A target volume per atom of 14.04 Å³ for Ti2TaVSi4 (Pmmm), within 0.01 Å³, is approached by varying the strain along [100] under uniaxial stress, with each run computed using PBEsol in VASP 6.6.1. The accessible settings were limited to -1.2, 0, +1.2 and +2.4 %, and no intermediate values were considered.

The first run, at 0 %, gives 14.09 Å³.

-1.2 % was tried next, because the value so far was too high and stretching a crystal usually gives it more volume. It gave 14.05 Å³. With this value, the target of 14.04 Å³ is reached within the tolerance after two runs, and the search was stopped.